The target is a band gap of 3.347 eV for Sr2HfTiO6 (I4/m), with a tolerance of 0.003 eV, and the setting to be varied is the shear strain between [001] and [110]. The calculations are done with LAK in VASP 6.6.1. The crystal structures were not relaxed with the method used for the properties but, in a preceding step, with HSE06. Runs can be carried out only at 0, +1.5, +3 and +4.5 %, so the answer has to be found among these settings.

At 0 %, the first run gives a value of 3.356 eV. The search began at one of the two extreme settings, and the value obtained there was too high. This leaves only the settings on a single side as options, and +3 % was run next. It gave 3.314 eV. The target is enclosed by the runs at 0 % and +3 %. A calculation at +1.5 %, which lies between them, gives 3.348 eV. With this result the target of 3.347 eV is met within the tolerance, and the search ends. Between the runs, an interpolation places the exact value of 3.347 eV at about +1.54 %.